### Screening crystals that contain selenium by maximum zone-centre phonon frequency without LO shift

Among 11 crystals that contain selenium, the aim was a maximum zone-centre phonon frequency without LO shift of 183.50 cm⁻¹ to within 7.00 cm⁻¹. Each candidate was calculated in turn with PBE+D3(BJ) in GPAW.

Each candidate's mean nearest-neighbour distance, taken from earlier calculations, is given in the table.

```
candidate         mean nearest-neighbour distance (Å)
ReSeS (R3m)                                      2.44
SnSeS (P2/m)                                     2.63
NaGaTeSe (P-6m2)                                 2.65
HfSnSe2S2 (P3m1)                                 2.61
Bi2Te2Se (R3m)                                   3.02
HfSiSe (P4/nmm)                                  2.66
ReMoSe4 (P-6m2)                                  2.52
HfTeSe (P2/m)                                    2.74
GaCuTeSe (P-6m2)                                 2.47
Bi2Se3 (R-3m)                                    2.90
Ga4Se3S (P3m1)                                   2.44
```

We relied on a trend seen earlier for crystals that contain selenium, where those with a larger mean nearest-neighbour distance mostly had a lower maximum zone-centre phonon frequency without LO shift.

We started with HfSiSe, which gave 341.56 cm⁻¹.

This was too high, so the next candidate had a larger mean nearest-neighbour distance: Bi2Se3, at 2.90 Å. It gave 178.70 cm⁻¹.

The target of 183.50 cm⁻¹ was met by Bi2Se3, which gave 178.70 cm⁻¹.